At which biaxial strain in the (110) plane does the density of Cu3N (ReO3 type) reach 6.46 g/cm³, within 0.01 g/cm³? We answer this with LDA calculations in VASP. Only the settings -1.6, -0.8, 0, +0.8 and +1.6 % are available, so the search is limited to these values.

Run one is at 0 %. It gives 6.55 g/cm³. The current value is too high. From physics, stretching a crystal usually lowers its density. That points us to +0.8 %, and the run gives 6.50 g/cm³.

The linear estimate from the last two runs puts the target near +1.44 %. We run at +1.6 %, the closest setting available, and get 6.46 g/cm³. This is within the tolerance, so the search ends here.